# Adjusting share of As replaced by P to obtain a given volume per atom for GaAs (zinc blende)

Calculations with PET-OMAD-S, run in UPET 0.3.1, are used to locate the share of As replaced by P at which the volume per atom of GaAs (zinc blende) comes to 20.1 Å³, with a tolerance of 0.1 Å³. Calculations are available at 0, 25, 50, 75 and 100 % and at no other settings.

A first calculation is made at 50 % and returns 21.4 Å³. Too high as it stands, the result leaves open which direction to take, so a second calculation follows at 75 %. It yields 20.7 Å³. A linear estimate from the last two results puts the target near 96 %. The closest setting that can be used is 100 %, where the result is 20.1 Å³. Here the result agrees with the target of 20.1 Å³ to within the tolerance, and the search closes after three runs.